Goal: find the share of As replaced by Bi at which the mean nearest-neighbour distance of BaPd2As2 (P4/mmm) reaches 2.83 Å, within 0.01 Å. Calculated with r2SCAN in VASP. Settings are limited to 0, 25, 50, 75 and 100 %. Other values cannot be run.

Initial setting 0 %. Got 2.74 Å.

Too low at the first run, which sat at the edge of the settings. So we can only go one way. The next run uses 50 %. Result: 2.78 Å.

Good direction. Not enough. Tried 75 %: 2.83 Å.

Target met. 75 % gives 2.83 Å. Total: three runs.

Here are the runs in the order they were done.

```
share replaced (%),mean nearest-neighbour distance (Å)
0,2.74
50,2.78
75,2.83
```